This section determines the biaxial strain in the (001) plane at which the mean nearest-neighbour distance of Si2GeSn (P-4m2) equals 2.5064 Å to within 0.0020 Å, using PBE calculations in VASP. Runs can be performed at -1.5, -0.75, 0, +0.75 and +1.5 % and at no other settings.

The search begins at 0 %, where the value is 2.4972 Å. The current value is too low. It is known that stretching a crystal usually moves its atoms apart. The search therefore moves to +1.5 %, which yields 2.5141 Å. Linear estimation from the last two results places the target near +0.82 %. The closest setting available is +0.75 %, where the value is 2.5056 Å. Since this is within the tolerance, the search terminates here, having required three runs.